# Screening of tin-doped crystals for a target substitution energy

A substitution energy of 5.5 eV, within 0.2 eV, is the target for a search among 10 tin-doped crystals. Each candidate is calculated in turn with PET-MAD-S 1.6 in UPET.

Values of distance to the site's neighbours from earlier calculations are available for all candidates. They are given below.

| candidate | crystal structure | defect | mean distance to neighbours (Å) |
|---|---|---|---|
| ZrHf3N4 | Pm-3m | Sn-doped, cell of 32 atoms | 2.22 |
| Al2Pt | antifluorite | Sn-doped, cell of 24 atoms | 2.64 |
| In2Ag3BiO6 | C2/m | Sn-doped, cell of 36 atoms | 2.10 |
| NaAlGe | P4/nmm | Sn-doped, cell of 24 atoms | 2.78 |
| Ca2Mg3In | R-3m | Sn-doped, cell of 24 atoms | 3.11 |
| Ti2CN | P4/mmm | Sn-doped, cell of 32 atoms | 2.21 |
| InCuSeS | R3m | Sn-doped, cell of 28 atoms | 2.69 |
| In7Pd3 | Im-3m | Sn-doped, cell of 40 atoms | 2.76 |
| Ti4AlGa3 | Pmmm | Sn-doped, cell of 32 atoms | 2.87 |
| TaNbC2 | Pmma | Sn-doped, cell of 32 atoms | 2.29 |

The choice is guided by earlier results for tin-doped crystals, in which a larger distance to the site's neighbours mostly came with a lower substitution energy. A value of 5.9 eV is calculated for the first candidate, Sn-doped Ti2CN. With the result too high, Sn-doped TaNbC2 is calculated next, as its distance to the site's neighbours of 2.29 Å is larger. The value obtained is 4.9 eV. The last two results, joined by a straight line, point to a distance to the site's neighbours of about 2.24 Å. The candidate Sn-doped ZrHf3N4, with 2.22 Å, lies closest and gives 5.6 eV. This crystal is therefore the one sought, and the search ends after three runs.